The question is at which pressure the volume per atom of BN (P-6m2) reaches 8.833 Å³, within 0.020 Å³. I answer it with rev-vdW-DF2 calculations in VASP 6.6.1. My calculations are restricted to the settings 0, 0.5, 1 and 1.5 GPa, so I cannot evaluate any value in between.

I start at 0.5 GPa. The result is 8.720 Å³. The result so far is too low. Since pressure lowers the volume per atom, I move to 0 GPa, which gives 8.840 Å³. The result lies within the tolerance. I end the search after two runs.